This section looks for the biaxial strain in the (001) plane at which the band gap of Li4BrCl3 (C2/m) is 5.507 eV, within 0.009 eV. All runs use PBEsol in VASP 6.6.1. The accessible settings are limited to -1.5, 0, +1.5 and +3 %, and no intermediate values can be run.

Starting at +1.5 %, the result is 5.402 eV. To find the direction, a second run is made at -1.5 %, because the first value is too low. The result is 5.506 eV. This meets the target of 5.507 eV within the tolerance, and no further runs are needed after two runs.